### Young's modulus of CdO (rock salt) and the pressure required for a given value

The Young's modulus of CdO (rock salt) is to be brought to 143.2 GPa, within 0.9 GPa, by adjusting the pressure. Each run is a PBEsol calculation in VASP. The settings open to calculation are restricted to 0, 2, 4, 6 and 8 GPa.

A first run at 6 GPa gives 147.2 GPa. With the value too high and only one run available, the direction is unknown, and a second run at 2 GPa returns 138.0 GPa.

A straight line through the last two runs reaches the target at about 4.3 GPa. The nearest available setting, 4 GPa, gives 142.9 GPa. The result meets the target within the tolerance, and the search stops here, after three runs.

The following table gives every run, in the sequence in which it was performed.

| pressure (GPa) | Young's modulus (GPa) |
|---|---|
| 6 | 147.2 |
| 2 | 138.0 |
| 4 | 142.9 |